This section determines the strain along [010] under uniaxial stress for which the mean nearest-neighbour distance of ZrTaVSi6 (P2) is 2.553 Å within 0.001 Å. All runs use PET-MAD-S 1.6 in UPET 0.3.1. Runs are available at -0.75, 0, +0.75 and +1.5 % and at no intermediate or further settings.

The first run, at 0 %, gives 2.535 Å. Because stretching a crystal usually moves its atoms apart, a value that is too low indicates which side to search. The next setting was +1.5 %, and the result was 2.553 Å. Since this is close enough to 2.553 Å, the search is complete.